Screening crystals that contain tin by Fermi velocity

The task is to pick from 14 crystals that contain tin the one whose Fermi velocity is 4.008 ×10⁵ m/s, to within 0.300 ×10⁵ m/s. Each candidate in turn is calculated with PBEsol, using the unnamed code.

The mean atomic mass is already known for each candidate.

```
candidate  structure  mean atomic mass (u)
AgAuSn2        P-3m1                   136
GeSnPb2         P3m1                   151
Ag2AuSn         P3m1                   133
AuSn       CsCl type                   158
Ag3Sn         I4/mmm                   111
TiSnS           P3m1                    66
LiInAuSn       F-43m                   109
NiPdSn2        P-3m1                   101
InPdSn          Amm2                   113
SnSbCl          P3m1                    92
InCuAuSn        P3m1                   124
TiSnSe          P3m1                    82
AuSn          P2_1/m                   158
AuSn            Cmcm                   158
```

Earlier results for crystals that contain tin link the two properties: a higher mean atomic mass usually means a higher Fermi velocity. We use this to choose.

NiPdSn2 is tried first. Its Fermi velocity is 7.515 ×10⁵ m/s. Since the value is too high, the next candidate has a lower mean atomic mass. That is TiSnS, with 66 u. Its result is 3.956 ×10⁵ m/s. This crystal fits. No further candidate is needed.